A search of crystals of space group R3m that contain tellurium for a specified density

We sought, among 13 crystals of space group R3m that contain tellurium, a crystal with a density of 5.97 g/cm³ to within 0.05 g/cm³. Candidates were calculated one after another with rVV10 using the unnamed code. The known values of the mean atomic mass for the candidates are given in the following table.

```
candidate    mean atomic mass (u)
ScSbTe2Se                   100.2
Ga2GeTe4                    103.2
TiHgSnTe4                   125.4
InGeSbTe4                   117.1
WTe2                        146.3
TiZnSnTe4                   106.1
GaGeSbTe4                   110.6
Ga2TeSe2                     85.0
GeSb2Te4                    118.1
GaInTe2Se                   103.7
TiCdSnTe4                   112.8
NbTe2                       116.0
GeSb2Te2Se2                 104.2
```

Earlier results establish a tendency within crystals of space group R3m that contain tellurium: those with a higher mean atomic mass mostly have a higher density. The candidates were chosen with this in mind.

The calculation for NbTe2, taken first, gives 6.89 g/cm³.

Since the result is too high, Ga2GeTe4, whose mean atomic mass is lower at 103.2 u, was calculated next, giving 6.01 g/cm³.

With the tolerance met, this crystal is identified as the one sought.